## Tuning the density of TiAl2 (Cmmm) by strain along [100] under uniaxial stress

At which strain along [100] under uniaxial stress does the density of TiAl2 (Cmmm) reach 3.487 g/cm³, within 0.004 g/cm³? We answer this with PBE calculations in the unnamed code. The choice of settings is limited to -2.4, -1.2, 0, +1.2 and +2.4 %.

A first run at 0 % returns 3.531 g/cm³.

So far the result is too high. We know that stretching a crystal usually lowers its density. This points to +1.2 % as the next setting, which gives 3.509 g/cm³.

From the last two runs, a linear estimate gives roughly +2.4 %. The nearest setting is +2.4 %, with a result of 3.486 g/cm³.

This falls within the tolerance. The search is complete after three runs.